**Finding a target mean nearest-neighbour distance among crystals of space group P-3m1 that contain germanium**

Which of 14 crystals of space group P-3m1 that contain germanium has a mean nearest-neighbour distance of 2.5071 Å, within 0.0300 Å? The mean nearest-neighbour distance is calculated with PBEsol in VASP 6.6.1, one candidate at a time. Each candidate is listed below with its known mean atomic mass.

```
candidate    mean atomic mass (u)
Ge2SnSe3                     83.5
Ni2Ge3                       67.1
SiGe                         50.4
LaMg2Ge2                     66.6
Mn6Fe3Si2Ge                  52.2
Ge3Sn                        84.1
Y2Ge2Te5                    106.8
Cs2GeF6                      50.3
Ge3C                         57.5
Mg3ZnGe2O8                   29.4
Sc2Ge2Te5                    97.0
GePb                        139.9
Cr2Co2SiGe                   53.8
CuAgGe2                      79.2
```

Earlier results for crystals of space group P-3m1 that contain germanium show that those with a higher mean atomic mass mostly have a larger mean nearest-neighbour distance. This guides the choice of candidate. The first candidate is Mg3ZnGe2O8. Its mean nearest-neighbour distance comes out at 1.8539 Å. This lies below the target. We therefore try Ge3Sn, whose mean atomic mass is higher, at 84.1 u. Its result is 2.4998 Å. This is the crystal that was looked for. The search took two runs.